Setting the band gap of BeO (wurtzite) by biaxial strain in the (0001) plane

Objective: find the biaxial strain in the (0001) plane at which the band gap of BeO (wurtzite) reaches 7.60 eV, within 0.01 eV. Method: PBE calculations in VASP 6.6.1. Runs are available only at the following settings: -1.5, -1, -0.5 and 0 %.

The search starts at -0.5 %, which gives 7.54 eV. This is below the target. One run does not show which direction to go, so a second run is made at -1.5 %. It gives 7.65 eV.

From a straight line through the two latest results, the target falls at roughly -1.05 %. The closest available setting is -1 %. It yields 7.60 eV. This is within tolerance of the target, and the search ends.